Among 9 crystals of space group C2, one with a minimum direct gap of 2.9 eV, within 0.1 eV, was sought. The minimum direct gap was calculated for one candidate at a time with VASP 6.6.1 at the PW91 level. The calculations were based on structures relaxed in advance with PBE. The table below gives the previously known mean atomic mass of each candidate.

```
candidate,mean atomic mass (u)
Cu4SiCO6,32.52
Ge6Te3Se2S,84.05
Si9Ge5,43.99
CdHg5Te6,156.75
Si2SnCO8,26.24
CdHg5S6,108.98
TiSi2CO8,20.34
Si2GeCO8,22.40
TiSi2O6,22.23
```

The selection is guided by earlier results for crystals of space group C2, in which a higher mean atomic mass mostly went with a smaller minimum direct gap.

For Cu4SiCO6, calculated first, the result was 1.5 eV. A result below the target was obtained, so TiSi2CO8 was selected, having a lower mean atomic mass of 20.34 u. The calculation gave 4.0 eV. A linear estimate from the last two results indicated a mean atomic mass of about 25.70 u. The nearest remaining candidate, Si2SnCO8 (26.24 u), yielded 3.0 eV. This crystal is therefore the one that was sought, and the search is ended.